For VO2 (P4_2/mnm), the share of V replaced by Ti is sought at which the net spin moment per atom equals 0.09 μB within 0.01 μB. All runs use r2SCAN in VASP. The data cover the settings 0, 25, 50 and 75 % and no others.

The first run, at 0 %, gives 0.33 μB. Too high a value at the very first setting, which lies at one end of the range, leaves settings on one side only. Of these, 25 % is tried next and gives 0.25 μB.

On a straight line through the previous two results the target falls at about 75 %. Running at 75 %, the nearest setting, gives 0.08 μB. That result meets the target of 0.09 μB within the tolerance, so no further runs are needed.

For reference, the runs appear here in the order in which they were made.

\begin{tabular}{lr}
\hline
share replaced (\%) & net moment per atom (μB) \\
\hline
0 & 0.33 \\
25 & 0.25 \\
75 & 0.08 \\
\hline
\end{tabular}